Screening crystals of space group Pm for a target mean nearest-neighbour distance

Search among 10 crystals of space group Pm for a mean nearest-neighbour distance of 2.758 Å, tolerance 0.050 Å. Method: rev-vdW-DF2 in VASP, one candidate per run.

The search starts from the known mean atomic mass of each crystal, listed here.

\begin{tabular}{lr}
\hline
candidate & mean atomic mass (u) \\
\hline
BaPb3O4 & 102.9 \\
Ge2Sn2Se3S & 81.5 \\
Ge4Te2SeS & 82.1 \\
Sn2Sb4Te5S3 & 104.2 \\
GeSn2Pb & 129.3 \\
Li2C2SN2O & 14.2 \\
B2PN & 16.7 \\
Sn4TeSeS2 & 93.2 \\
Bi3SbTe6 & 151.4 \\
Ge3PbTeSe2S & 92.8 \\
\hline
\end{tabular}

For crystals of space group Pm, earlier results show a trend: those with a higher mean atomic mass mostly have a larger mean nearest-neighbour distance. The search uses this. The first run is on B2PN. It gives 1.559 Å. The result is below target. We move to a higher mean atomic mass and pick BaPb3O4 (102.9 u). Result: 2.295 Å. Too low, so we look for a higher mean atomic mass. Bi3SbTe6 has 151.4 u. It gives 3.088 Å. Linear estimate from the last two results: mean atomic mass near 131.2 u. Closest remaining candidate: GeSn2Pb, at 129.3 u. Result: 2.755 Å. GeSn2Pb gives 2.755 Å. This is within tolerance. Done in four runs.